Our question: at what pressure does the maximum zone-centre phonon frequency without LO shift of Cs2LiLaCl6 (Fm-3m) reach 284.48 cm⁻¹, within 2.00 cm⁻¹? We answer it with PET-OMat-S calculations in UPET. The available settings are 0, 1, 2, 3 and 4 GPa. No values in between can be computed here.

Our starting point is 0 GPa. There the value is 263.77 cm⁻¹. We started at the extreme setting. The value was too low. So we can only move in one direction, and 2 GPa comes next. It gives 288.73 cm⁻¹.

We have the target trapped between 0 GPa and 2 GPa. The next run goes in the middle ground, at 1 GPa. It returns 277.28 cm⁻¹. Neither 1 GPa nor 2 GPa works. They are neighbouring settings, and the target of 284.48 cm⁻¹ lies between their results, but outside the tolerance of each. The best we can offer is 2 GPa, with 288.73 cm⁻¹. A straight line between the two points crosses the target at about 1.6 GPa.